**Finding the strain along [11-20] under uniaxial stress that gives Pt3Te2Se2S2 (P3m1) the wanted volume per atom**

For Pt3Te2Se2S2 (P3m1) we search for the strain along [11-20] under uniaxial stress that gives a volume per atom of 21.428 Å³ within 0.020 Å³. Each run is an r2SCAN+rVV10 calculation in VASP. Only -1.5, 0, +1.5 and +3 % are available as settings for a run.

A first calculation at 0 % yields 21.589 Å³.

We are above the target and do not yet know which way to move. So the next run is at +3 %, which gives 21.434 Å³. That meets the target of 21.428 Å³ within the tolerance, so no further runs are needed.